I search for the strain along [11-20] under uniaxial stress that gives InMo3Se3 (P6_3/m) a density of 6.653 g/cm³, within 0.008 g/cm³. The runs use PET-OMat-S in UPET. Keep in mind that the setup allows -3, -1.5, 0, +1.5 and +3 % and nothing else.

At 0 %, the first run comes out at 6.607 g/cm³.

At this point the result is too low, and stretching a crystal usually lowers its density. That points to -3 %, and the run there gives 6.703 g/cm³.

The linear estimate from the last two runs puts the target at about -1.4 %. At -1.5 %, the closest setting I can use, the value is 6.655 g/cm³.

This lies within the tolerance, so I stop the search.

Here are all of those runs in one table, in the order I made them.

| strain (%) | density (g/cm³) |
|---|---|
| 0 | 6.607 |
| -3 | 6.703 |
| -1.5 | 6.655 |